The question for this entry: at which share of Zn replaced by Cd does the lattice parameter a of ZnSe (zinc blende) reach 5.86 Å, within 0.02 Å? We answer it with PBE calculations in GPAW 26.7.0. Calculations can be done at 0, 25, 50, 75 and 100 %, and at no other setting.

At 0 % the result is 5.73 Å.

The first run sat at one end of the available range and came out too low, so only settings on one side remain. The next run uses 25 % and gives 5.85 Å.

That is close enough to 5.86 Å to count, so the search ends after two runs.